At what biaxial strain in the (0001) plane does the band gap of ScAl3O6 (P-3m1) reach 3.94 eV within 0.01 eV? Runs with LDA in PySCF settle this. The crystal structures had been relaxed beforehand with PBEsol. Calculations are available only at -3, -2, -1 and 0 %, so the answer must be chosen from these settings.

The first run, at 0 %, gives 4.06 eV. The opening run, at the outermost setting, returned a value that is too high. The remaining candidates all lie on one side of it, so -1 % follows, with a result of 4.00 eV.

A linear estimate places the target at about -2.0 %. At -2 %, the nearest available setting, the result is 3.94 eV. The target of 3.94 eV is thereby reached within the tolerance, after three runs in total.